We have 8 crystals of space group R3 that contain oxygen and want the one whose band gap is 1.44 eV, give or take 0.07 eV. Each candidate is calculated separately with PBEsol+D3(BJ) in SIESTA 5.4.2. Before these calculations, the structures had been relaxed with a different method, PBE.

The table below gives the known mean atomic mass of each candidate.

```
candidate  mean atomic mass (u)
AlIn3O6                    46.7
Al2GaInO6                  33.5
AlGa3O6                    33.2
AlGa2InO6                  37.7
Al3InO6                    29.2
Al3GaO6                    24.7
AlGaIn2O6                  42.2
Ga3InO6                    42.0
```

Among crystals of space group R3 that contain oxygen, a higher mean atomic mass has mostly gone together with a smaller band gap in earlier results, and we can use that to pick candidates.

The first candidate is Ga3InO6, and its band gap comes out at 1.74 eV. We are above the target, so I chose AlGaIn2O6, which has a higher mean atomic mass (42.2 u). The calculation gives 1.84 eV. With AlGaIn2O6 the value went the wrong way, which shows that the mean atomic mass is not the only factor. We are above the target, so I chose AlIn3O6, which has a higher mean atomic mass (46.7 u). The calculation gives 1.44 eV. So this crystal is the one, found after three runs.